# AgBr (rock salt): share of Ag replaced by Li needed for a chosen band gap

This search looks for the share of Ag replaced by Li that brings the band gap of AgBr (rock salt) to 1.398 eV, within 0.050 eV, using r2SCAN+D3(BJ) in VASP. Calculations are available at 0, 25, 75 and 100 % and at no other settings.

At 75 % the result is 1.780 eV. The result lies above the target, so a second run at 25 % is needed to find the direction. It gives 1.377 eV. Close enough to 1.398 eV, and the search stops here. By interpolation between the runs, the setting for exactly 1.398 eV is about 27.6 %.